Volume per atom as a selection criterion for crystals of three elements

This section describes a search among 10 crystals of three elements for a volume per atom of 16.5 Å³, with a tolerance of 0.6 Å³. Calculations are performed with PBEsol in the unnamed code, one candidate at a time.

The mean atomic mass of each candidate is already known and is listed in the following table.

\begin{tabular}{lr}
\hline
candidate & mean atomic mass (u) \\
\hline
Zn5Se2S3 (I-4m2) & 58.1 \\
Zr2GaFe3 (P6\_3/mmc) & 70.0 \\
BaMo3Se3 (P6\_3/m) & 94.6 \\
BaMgIn3 (I-4m2) & 101.2 \\
TiCoO3 (R-3) & 31.0 \\
GaInAs2 (Pmc2\_1) & 83.6 \\
Zn3SeS2 (Imm2) & 56.5 \\
Cu2GeSe3 (Cm) & 72.8 \\
VAgSe2 (R-3m) & 79.2 \\
CrMoN2 (Cm) & 44.0 \\
\hline
\end{tabular}

For crystals of three elements, it is known from earlier results that a higher mean atomic mass is mostly accompanied by a larger volume per atom. This trend is used to select the next candidate.

The calculation of CrMoN2 is carried out first and gives 10.3 Å³. This result is below the target, so a crystal with a higher mean atomic mass is taken next: Zr2GaFe3, whose mean atomic mass is 70.0 u. It gives 14.2 Å³. From the last two results, a linear estimate points to a mean atomic mass of roughly 85.3 u. Among those left, GaInAs2 is closest with 83.6 u. It returns 25.3 Å³. A linear estimate from the last two results places the target near a mean atomic mass of 72.8 u. The closest remaining candidate is Cu2GeSe3, at 72.8 u, which yields 21.4 Å³. The search was concluded without a match after four runs. Based on the results obtained and the rule used to guide the search, the sought crystal is expected to have a mean atomic mass between 70.0 u and 72.8 u, but none of the untried candidates falls within this range. The closest result was obtained for Zr2GaFe3, with 14.2 Å³.